### Searching carbon interstitials for a wanted defect formation energy

Goal: find a crystal among 9 carbon interstitials with a defect formation energy of 3.520 eV ± 0.100 eV. Each candidate gets its own PET-OMat-S run in UPET 0.3.1. Here is the maximum shift of a host atom for each candidate, taken from earlier calculations.

<table>
<tr><th>candidate</th><th>crystal structure</th><th>defect</th><th>max. shift of a host atom (Å)</th></tr>
<tr><td>Al4CuPt</td><td>R-3m</td><td>C interstitial, cell of 25 atoms</td><td>0.588</td></tr>
<tr><td>Ni4Si3Ge</td><td>Pm</td><td>C interstitial, cell of 33 atoms</td><td>0.244</td></tr>
<tr><td>GeSiC2</td><td>R3m</td><td>C interstitial, cell of 29 atoms</td><td>0.633</td></tr>
<tr><td>Ru</td><td>hcp</td><td>C interstitial, cell of 37 atoms</td><td>0.098</td></tr>
<tr><td>Ni3Pt</td><td>Cu3Au type</td><td>C interstitial, cell of 33 atoms</td><td>0.060</td></tr>
<tr><td>ZrTaC2</td><td>C2/m</td><td>C interstitial, cell of 33 atoms</td><td>0.340</td></tr>
<tr><td>YB6</td><td>Pm-3m</td><td>C interstitial, cell of 29 atoms</td><td>0.535</td></tr>
<tr><td>Nb2SnC</td><td>P6_3/mmc</td><td>C interstitial, cell of 33 atoms</td><td>0.222</td></tr>
<tr><td>IrO2</td><td>rutile</td><td>C interstitial, cell of 25 atoms</td><td>0.896</td></tr>
</table>

Earlier results for carbon interstitials show that those with a larger maximum shift of a host atom mostly have a higher defect formation energy as well. That guides which candidate to try.

I started with the C interstitial in Ni3Pt, which gives a defect formation energy of 0.463 eV. Too low. Going to a larger maximum shift of a host atom, I picked the C interstitial in GeSiC2 (0.633 Å), which gives 4.952 eV. A linear estimate from the two most recent results suggests a maximum shift of a host atom of approximately 0.450 Å. The nearest remaining candidate is the C interstitial in YB6, with 0.535 Å, which yields 3.459 eV. That is the one. Finished after three runs.